Setting the density of CuAu5Sn6 (R-3) by adjusting the share of Au replaced by Ag

We look for the share of Au replaced by Ag that brings the density of CuAu5Sn6 (R-3) to 9.5 g/cm³, allowing a deviation of 0.1 g/cm³. Each run uses PBEsol in the unnamed plane-wave code. Runs are possible at 0, 20, 60, 80 and 100 % and at no other setting.

We start at 100 %. The result is 8.3 g/cm³.

Next comes 60 %, which gives 9.5 g/cm³. It is chosen because the first run, made at the extreme setting, gave a value that was too low, so only settings on the opposite side are left to try.

This meets the target: at 60 % we obtain 9.5 g/cm³, after two runs in total.